The question is what biaxial strain in the (010) plane brings the density of Bi2SeO5 (Aem2) to 7.273 g/cm³, give or take 0.020 g/cm³. It is settled by r2SCAN+D3(BJ) calculations in the unnamed plane-wave code. The choice is restricted to 0, +1.5, +3 and +4.5 %.

The search begins at 0 %, which gives 7.567 g/cm³. The value so far is too high. Since stretching a crystal usually lowers its density, the next setting is +3 %, on the side this points to. It gives 7.281 g/cm³. That is within the tolerance, so the search ends here.